Searching films that contain germanium for a target ionisation energy

Target: an ionisation energy of 5.227 eV, tolerance 0.100 eV, among 14 films that contain germanium. The calculations use r2SCAN in GPAW 26.7.0 and treat one candidate at a time. Each candidate already has a calculated band gap. The values are these:

| candidate | crystal structure | film | band gap (eV) |
|---|---|---|---|
| Ge2TeSe(010) | Cm | 6.1 Å | 0.9 |
| Si3Ge2Sn(11-20) | P3m1 | 6.0 Å, H-capped | 1.7 |
| SiGe2(101) | I4_1/amd | 11.6 Å, H-capped | 1.2 |
| SiGe2C(11-20) | P3m1 | 7.1 Å | 0.3 |
| Ge2BiSbTe5(010) | Cm | 6.1 Å | 1.0 |
| SiGe5(010) | Imm2 | 18.2 Å, H-capped | 0.9 |
| Si2Ge(11-20) | P3m1 | 7.8 Å, H-capped | 1.5 |
| MgGeP2(110) | I-42d | 8.2 Å | 1.3 |
| GeSnO4(100) | I-4m2 | 3.9 Å | 2.9 |
| Si5Ge(100) | Imm2 | 3.9 Å, H-capped | 2.3 |
| GeO2(0001) | P3_221 | 9.5 Å | 4.3 |
| Al4GeO8(001) | C2/m | 22.7 Å | 2.8 |
| GeSn(001) | Pmma | 6.2 Å, H-capped | 0.9 |
| CsGeBr2Cl(010) | Cm | 8.0 Å | 3.4 |

The choice follows a trend seen in earlier results for films that contain germanium. Those with a larger band gap mostly have a higher ionisation energy.

The first calculation treats SiGe5(010) and yields 4.445 eV. That is too low, so the next candidate has a larger band gap: Si2Ge(11-20), at 1.5 eV. It gives 4.771 eV. From a straight line through the last two points, the target falls at a band gap of about 2.3 eV. We take Si5Ge(100) (2.3 eV), the nearest one left, and get 5.208 eV. That is within the tolerance, so this crystal is the one sought. The search stops here.